We have 10 crystals of space group R3m. We want one with an estimated Vickers hardness of 5.0 GPa, give or take 0.1 GPa. Each candidate is calculated in turn with PBEsol in VASP 6.6.1.

The bulk modulus of every candidate is known from earlier calculations. Here they are.

| candidate | bulk modulus (GPa) |
|---|---|
| Al2AsP | 79 |
| InSiP | 72 |
| AlGa3Sb3As | 56 |
| Ga4InP5 | 80 |
| In5Sb3As2 | 47 |
| AlN | 202 |
| InBSbP | 77 |
| Al7Sb2As2P3 | 70 |
| AlIn3Sb3As | 47 |
| AlGa3InP5 | 80 |

Among crystals of space group R3m, a higher bulk modulus mostly goes with a higher estimated Vickers hardness. Earlier results show this. It guides which candidate to try next.

First candidate: Al7Sb2As2P3, with an estimated Vickers hardness of 5.7 GPa. We are above the target. We pick a crystal with a lower bulk modulus. That is AlGa3Sb3As, with 56 GPa, and it gives 5.0 GPa. This crystal is the one sought. The search took two runs.